**Picking, from crystals of three elements, a crystal with a chosen band gap on the k-point mesh**

Among 10 crystals of three elements, we search for one with a band gap on the k-point mesh of 4.2 eV within 0.1 eV, calculating each candidate separately with PBE+U in VASP. A gap below 0.1 eV counts as zero.

The table gives the known mean atomic mass of the candidates.

| candidate | structure | mean atomic mass (u) |
|---|---|---|
| FeB4O7 | Cmcm | 18 |
| V3AgO8 | P2_1/m | 32 |
| Cr2Te2O9 | Fdd2 | 39 |
| Gd4Zn3Si5 | P-6m2 | 80 |
| CrCo5O8 | R-3m | 34 |
| Mn2Ag4O5 | Fddd | 56 |
| Cr2CuO4 | spinel | 33 |
| Li5Fe7O12 | C2 | 26 |
| Cr6ReO12 | R-3 | 36 |
| GdNi9Sn2 | P4/mbm | 77 |

For crystals of three elements, a higher mean atomic mass mostly goes with a smaller band gap on the k-point mesh, as earlier results show. We use this to choose.

1. The first candidate is Gd4Zn3Si5, whose band gap on the k-point mesh comes out as 0.0 eV.
2. As the value falls short of the target, the next candidate should have a lower mean atomic mass. This is FeB4O7, at 18 u, which gives 4.2 eV.

Here we have found the crystal in question, and no further run is needed.